**Finding the share of Ga replaced by Al that gives Ga2PN (Pmn2_1) a chosen Debye temperature**

We want to find the share of Ga replaced by Al at which Ga2PN (Pmn2_1) has a Debye temperature of 579 K, give or take 10 K. To do so, we run calculations with MACE-MPA-0 in MACE. Only the following settings can be computed: 0, 25, 50, 75 and 100 %.

The first run, at 0 %, gives 361 K. The first run already used a setting at one end of the available range, and its result came out too low. That leaves only settings on one side to try, so the next run uses 25 %. It gives 424 K.

Drawing a straight line through the two most recent results points to about 87 %. We take the closest setting, 75 %, and get 516 K. The last step went the right way but not far enough, so the next run is at 100 %, further on. It gives 574 K. That result lies within the tolerance, and the search ends here, after four runs.